We search for the pressure at which the density of W2SeO9 (P4/mmm) reaches 6.036 g/cm³ within 0.009 g/cm³, computing each run with PBE in Quantum ESPRESSO. We restrict the calculations to the settings 0, 1.5, 3 and 4.5 GPa, since the setup admits no others.

The first run, at 0 GPa, gives 5.971 g/cm³.
So far the value is too low. We know that pressure raises the density. The next run therefore uses 3 GPa and returns 6.062 g/cm³.
From a linear estimate through the last two points, the target lies at about 2.1 GPa. At the nearest setting, 1.5 GPa, we find 6.017 g/cm³.
The target of 6.036 g/cm³ lies between the results for the neighbouring settings 1.5 GPa and 3 GPa, but neither result falls within the tolerance. The closest is 1.5 GPa with 6.017 g/cm³. A straight line between the two results reaches the target at about 2.1 GPa.